### Finding a crystal of the desired minimum direct gap among crystals that contain lutetium

In this section, 12 crystals that contain lutetium were searched for one with a minimum direct gap of 4.03 eV to within 0.10 eV. The runs were made one after another with HSE06 in the unnamed code. The calculations started from structures that had already been relaxed with PBE. Before the search, the mean atomic mass of every candidate was available. These values are listed in the table that follows.

```json
[
  {"candidate": "LuScAl2O6", "structure": "P-3m1", "mean atomic mass (u)": 37.0},
  {"candidate": "Lu4NbInO10", "structure": "Cc", "mean atomic mass (u)": 66.7},
  {"candidate": "LaLuO3", "structure": "I4/mcm", "mean atomic mass (u)": 72.4},
  {"candidate": "Lu2YN3", "structure": "Immm", "mean atomic mass (u)": 80.1},
  {"candidate": "RbKLu2S4", "structure": "C2/m", "mean atomic mass (u)": 75.3},
  {"candidate": "LuB3O6", "structure": "C2", "mean atomic mass (u)": 30.3},
  {"candidate": "LuYSc2O6", "structure": "P4/mmm", "mean atomic mass (u)": 45.0},
  {"candidate": "Lu4NbGaO10", "structure": "Cc", "mean atomic mass (u)": 63.9},
  {"candidate": "LuClO", "structure": "P4/nmm", "mean atomic mass (u)": 75.5},
  {"candidate": "LaLuAl2O6", "structure": "R32", "mean atomic mass (u)": 46.4},
  {"candidate": "LuYAl2O6", "structure": "Imm2", "mean atomic mass (u)": 41.4},
  {"candidate": "NaLuTi2O6", "structure": "Amm2", "mean atomic mass (u)": 39.0}
]
```

Among crystals that contain lutetium, a higher mean atomic mass had mostly gone with a smaller minimum direct gap in earlier results. The choice of candidates followed this trend.

1. The search began with Lu4NbInO10, which gave 4.54 eV.
2. Since the result was too high, the search moved to RbKLu2S4, a crystal with a higher mean atomic mass of 75.3 u. Its value was 3.44 eV.
3. A straight line through the two most recent results met the target at a mean atomic mass of about 70.7 u. Since LaLuO3 came nearest with 72.4 u, it was taken next and gave 4.08 eV.

This crystal matched the target, and the search was complete after three runs.